For SiO2 (Pa-3), the pressure was sought at which the calculated lattice parameter a equals 4.4543 Å within 0.0010 Å. All runs used vdW-DF3-opt1 in Quantum ESPRESSO. Only the settings 0, 1.5, 3 and 6 GPa were accessible in the calculations.

A value of 4.4676 Å is obtained in the first run, at 0 GPa. It is known that pressure usually shortens the lattice parameters. With the current value too high, 3 GPa is chosen next and yields 4.4542 Å. This lies within the tolerance, so the search ends here.